# The share of Al replaced by Ta at which AlB2 (P6/mmm) reaches a chosen mean nearest-neighbour distance

The question was at which share of Al replaced by Ta the mean nearest-neighbour distance of AlB2 (P6/mmm) comes to 1.9519 Å, within 0.0020 Å. I answered it by calculations with PET-OMAD-S in UPET. The calculations can only be carried out at 0, 33.3, 66.7 and 100 %, so the answer is limited to these settings.

A first run at 100 % gave a value of 1.9962 Å.

With the extreme setting of the first run giving too high a result, every remaining candidate lay on a single side of it. Of these, 66.7 % was tried next, and the calculation returned 1.9558 Å.

The direction was right, though the step was too small. A run further on, at 33.3 %, gave 1.9515 Å.

As this is within the tolerance, no further runs were needed. The search took three runs in total.